Aim: find the share of Ga replaced by Al at which the Debye temperature of GaInAsP (P3m1) reaches 310 K, within 2 K. Calculations with PET-OMat-S in UPET 0.3.1 answer this. Only the settings 0, 33.3, 66.7 and 100 % can be computed.

At 100 %, the first run gives 319 K. The first run used a setting at one end of the range. Its value was too high. Only settings on one side remain. The next run uses 66.7 %. It gives 309 K. The setting 66.7 % gives 309 K, which meets the target. The search used two runs. An interpolation between runs gives about 70.0 % for exactly 310 K.